## Looking for the biaxial strain in the (0001) plane that gives ScNbSe4 (P-6m2) the wanted density of states near the Fermi level

Task: tune the biaxial strain in the (0001) plane until ScNbSe4 (P-6m2) has a density of states near the Fermi level of 0.98 states/eV per atom, within 0.01 states/eV per atom. All runs are PBE+D3(BJ) in GPAW. The available settings are limited to -2.4, -1.2, 0, +1.2 and +2.4 %, and the answer must be sought among these.

The first run, at 0 %, gives 1.02 states/eV per atom. Too high so far. To see which direction helps, a second run at +2.4 %: 1.17 states/eV per atom. A straight line through the last two runs hits the target at about −0.6 %. The nearest available setting is −1.2 %, which gives 0.98 states/eV per atom. This falls within the tolerance of the target, and the search ends after three runs.